### Selecting among crystals of space group Fm-3m that contain oxygen by Young's modulus

Among 11 crystals of space group Fm-3m that contain oxygen, the task is to find one with a Young's modulus of 376.57 GPa, within 8.00 GPa. The Young's modulus is calculated with PET-OMAD-S in UPET 0.3.1, one candidate at a time. Earlier calculations give the volume per atom of each candidate, as listed below.

```
candidate  volume per atom (Å³)
K2TaPO6                  10.477
RbW2O6                   13.027
Ca2ZnWO6                 11.976
AgW2O6                   12.683
Sr6ZrO8                  17.041
Rb2NbSbO6                13.073
K2TaVO6                  11.677
K2TaSbO6                 12.613
K2TaNbO6                 12.672
Ba2TiSnO6                13.288
Ba2YBiO6                 15.735
```

Since earlier results for crystals of space group Fm-3m that contain oxygen mostly pair a larger volume per atom with a lower Young's modulus, the volume per atom of each candidate serves as a guide to its Young's modulus. First, K2TaVO6 is calculated, giving 296.74 GPa. This is too low, so the next candidate has a smaller volume per atom: K2TaPO6, whose volume per atom is 10.477 Å³. It gives 372.56 GPa. The search ends with K2TaPO6, whose value of 372.56 GPa meets the target after two runs.